This entry searches 9 crystals that contain vanadium for one with a bulk modulus of 276.3 GPa, within 3.0 GPa. Each candidate is calculated in turn with PET-OMat-S in UPET 0.3.1.

The volume per atom of each candidate comes from earlier calculations and is collected in the following table.

| candidate | structure | volume per atom (Å³) |
|---|---|---|
| TiTaVC3 | P3m1 | 10.2 |
| Hf3VO8 | C2/m | 12.1 |
| TiVGe2 | Immm | 15.4 |
| Na4VO4 | I-4 | 18.0 |
| Nb3VO8 | Cmmm | 12.1 |
| Zr3VB4 | Pm | 12.5 |
| ZrVNi4 | C2/m | 13.0 |
| TiVSi4 | Amm2 | 13.7 |
| VNi4Mo | Pmmm | 11.9 |

Earlier results for crystals that contain vanadium show that those with a larger volume per atom mostly have a lower bulk modulus, which helps guide the choice.

The first candidate is ZrVNi4, and its bulk modulus comes out as 163.0 GPa.

The value falls short, so the search turns to TiTaVC3, whose volume per atom is smaller at 10.2 Å³. Its result is 275.1 GPa.

So this is the crystal in question, and the search stops after two runs.